This section determines, by r2SCAN calculations in VASP, the biaxial strain in the (001) plane that brings the mean nearest-neighbour distance of TaNbAs2 (Imm2) to 2.610 Å with a tolerance of 0.001 Å. Only the settings -1, -0.5, 0, +0.5 and +1 % are available for these runs.

At 0 %, the starting point, the result is 2.618 Å. It is known that stretching a crystal usually moves its atoms apart. With the present value too high, the search therefore moves to −0.5 %, which returns 2.615 Å. The last two points, joined by a straight line, meet the target at around −1.33 %. Taking the nearest available setting, −1 %, the result is 2.610 Å. That lies within tolerance of the target of 2.610 Å, and the search stops after three runs.